# Tuning the minimum direct gap of Si4SnC5 (P3m1) by biaxial strain in the (0001) plane

Which biaxial strain in the (0001) plane gives Si4SnC5 (P3m1) a minimum direct gap of 3.07 eV, within 0.01 eV? Runs with G0W0@PBE in VASP settle it. Structures had been relaxed with PBEsol before these calculations. Calculations can be done at -0.8, 0, +0.8 and +1.6 % and at no other setting.

At 0 % the result is 3.05 eV. The result is too low, and a single run cannot tell which way to move. At +0.8 % it is 3.08 eV. That result is close enough to 3.07 eV. The search stops after two runs. An interpolation between the runs gives about +0.533 % for exactly 3.07 eV.